Among 12 crystals of three elements, which one has a minimum direct gap of 2.266 eV, within 0.200 eV? We calculate the minimum direct gap one candidate at a time with r2SCAN in GPAW. The geometries used here come from an earlier relaxation with PBE. Each candidate's mean atomic mass is already available, as listed here:

| candidate | structure | mean atomic mass (u) |
|---|---|---|
| MgZn3O4 | Amm2 | 35.6 |
| SnPb2Se4 | Ama2 | 121.3 |
| HfSiO4 | I4_1md | 45.1 |
| Ga2TeSe | Fmmm | 86.5 |
| ZrSi3O8 | C222 | 25.3 |
| TaSbO5 | Cmcm | 54.7 |
| NaNbO3 | R3c | 32.8 |
| LuGaO3 | R32 | 58.5 |
| LiTaO3 | C2/c | 47.2 |
| ScAsO4 | I-4 | 30.6 |
| LaSc2N3 | P-3m1 | 45.1 |
| Ta3SbO10 | Pmm2 | 58.9 |

Earlier results for crystals of three elements show that a higher mean atomic mass mostly goes with a smaller minimum direct gap, and we use that to pick the next candidate.

Our first pick is NaNbO3. It comes out at 3.238 eV. The result is too high, so a crystal with a higher mean atomic mass comes next: LiTaO3, with a mean atomic mass of 47.2 u. It gives 4.683 eV. Contrary to the rule of thumb, LiTaO3 ends up further from the target. Clearly more than the mean atomic mass matters, but the search continues. We're above the target, so we pick Ga2TeSe, whose mean atomic mass of 86.5 u is higher. That gives 0.239 eV. The linear estimate from the last two results is a mean atomic mass of about 68.6 u. Of those left, Ta3SbO10 is nearest, with 58.9 u, and it comes out at 2.172 eV. This is the one we wanted, and the search ends after four runs.